The question is which share of Si replaced by Sn gives Si3GeO8 (Pmmm) a lattice parameter b of 6.377 Å, allowing a deviation of 0.030 Å. I answer it with VASP 6.6.1, at the PBE level. For this question I am restricted to runs at 0, 33.3, 66.7 and 100 %.

I start at 0 % and obtain 6.065 Å.

The first run used a setting at one end of the available range, and its result was too low. Only the settings on one side of it are left, so I run 33.3 % next. It gives 6.374 Å.

This meets the target of 6.377 Å within the tolerance, so no further run is needed.